# Zr (hcp): setting the pressure with the biaxial strain in the plane normal to [001]

Using r2SCAN in the unnamed code, we look for the biaxial strain in the plane normal to [001] that brings the pressure of Zr (hcp) to -1.7 GPa, with a tolerance of 0.1 GPa. The available settings are limited to +0.5, +1, +1.5, +2 and +2.5 %.

We start at +2 % and get -2.2 GPa. Our current value is too low, and stretching a crystal lowers the pressure in it. The search therefore moves to +1.5 %, which gives -1.7 GPa. The result falls within the tolerance, so the search is finished after two runs.